## Candidates from films that contain germanium with a required net spin moment per atom

This search goes through 12 films that contain germanium to find one with a net spin moment per atom of 0.60 μB within 0.05 μB. The calculations use PBEsol in VASP, one crystal at a time. Structural relaxation had been done separately, with PBE, prior to the calculations reported here. The table below gives the density of states near the Fermi level of the candidates, as obtained in earlier calculations.

| candidate | crystal structure | film | DOS within 0.2 eV of the Fermi level (states/eV per atom) |
|---|---|---|---|
| TiAgGe(10-10) | – | 12 Å, Ag at the surface | 0.83 |
| FeCo2Ge(110) | Heusler | 8.1 Å | 0.57 |
| Mn2SiGe(001) | P2_1 | 13.8 Å | 0.76 |
| MnGaGe(001) | P4/nmm | 17.6 Å | 0.54 |
| Ti3Ag2PdGe3(10-10) | – | 12 Å, Pd at the surface | 0.80 |
| MnNi2Ge2(001) | Cmcm | 5.0 Å | 1.01 |
| TiVGe4(110) | F222 | 8.6 Å | 0.63 |
| MnNi2Ge(110) | Heusler | 8.2 Å | 0.67 |
| Ni6PtGe(111) | – | 8 Å, Ge at the surface | 1.58 |
| Fe3Ge(111) | Cu3Au type | 10.5 Å | 0.64 |
| Ti3TlAg2Ge3(10-10) | – | 12 Å, Tl at the surface | 0.91 |
| Ti3ZnAg2Ge3(10-10) | – | 12 Å, Zn at the surface | 0.70 |

In earlier results for films that contain germanium, crystals with a higher density of states near the Fermi level were mostly found to have a smaller net spin moment per atom. This is taken into account when selecting the next candidate.

A first calculation, for Ni6PtGe(111), yields 0.35 μB. The result lies below the target. We therefore move to a lower density of states near the Fermi level and calculate MnNi2Ge2(001) (1.01 states/eV per atom), which yields 0.63 μB. This crystal is the one sought, and the search ends with two runs in total.